For V5CN4 (R-3m), the pressure is adjusted until the lattice parameter a comes to 2.8898 Å, within 0.0010 Å. The lattice parameter a is calculated with r2SCAN in the unnamed plane-wave code. Runs are available only at 0, 3, 6 and 9 GPa.

The first run, at 0 GPa, gives 2.9067 Å. So far the result is too high. Because pressure usually shortens the lattice parameters, the search moved to 6 GPa. That run gave 2.8896 Å. No further runs are needed. The tolerance is met.